The aim is to find the biaxial strain in the (100) plane that gives SiGe (Pmma) an in-plane stress of 3.777 GPa, within 0.400 GPa. This is worked out with a series of calculations using PBE in VASP. The possible settings are -2.4, -1.2, +1.2 and +2.4 %. Runs at other values are not an option.

We start at +1.2 % and get 2.012 GPa. The value so far is too low. Since more stretching needs more tensile stress, the next setting to try is +2.4 %, which gives 3.863 GPa. With this result inside the tolerance, the search is complete after two runs. Between the runs, an interpolation puts the exact value of 3.777 GPa at about +2.34 %.